Goal: among 9 crystals that contain germanium, find one with a minimum direct gap of 1.72 eV (tolerance 0.10 eV). Each candidate is calculated separately in VASP at the r2SCAN+D3(BJ) level.

Earlier calculations give the mean nearest-neighbour distance of each candidate:

| candidate | structure | mean nearest-neighbour distance (Å) |
|---|---|---|
| GeO2 | CdI2 type | 1.91 |
| GeS2 | I-42d | 2.23 |
| Mg4SiGe | P4/mmm | 2.73 |
| GeSn3Se4S4 | P-3m1 | 2.60 |
| GeSnSe2S2 | P3m1 | 2.55 |
| GeS2 | P4_2/nmc | 2.24 |
| La2GeI2 | R-3m | 3.17 |
| LiGeBO4 | I-4 | 1.59 |
| GeSn3Se8 | P-3m1 | 2.64 |

Among crystals that contain germanium, a larger mean nearest-neighbour distance mostly goes with a smaller minimum direct gap, according to earlier results. The choice follows this.

Beginning with Mg4SiGe gives 0.40 eV.

The result lies below the target. The next candidate therefore has a smaller mean nearest-neighbour distance: GeSnSe2S2, at 2.55 Å, which gives 0.95 eV.

By a straight-line estimate the target lies at a mean nearest-neighbour distance of about 2.30 Å. Next is GeS2 (P4_2/nmc) (2.24 Å), the closest left: 1.79 eV.

Match found. The search ends with this crystal.